To find out which pressure gives Ta3VS10 (P4mm) a change in volume per atom of -7.95 %, within 0.30 %, we carry out a series of PBE calculations in VASP. Calculations are available only at the following settings: 1, 2, 3 and 4 GPa.

The search opens with a run at 1 GPa, which gives -2.01 %.

Starting at the limit of the range, the first run gave too high a value. The remaining settings all lie on one side of it. Of these, 2 GPa comes next. Its run gives -3.99 %.

Following a straight line through the previous two results leads to about 4.0 GPa, so the next run is at 4 GPa. It gives -7.94 %.

This is close enough to -7.95 % to end the search, which took three runs in total.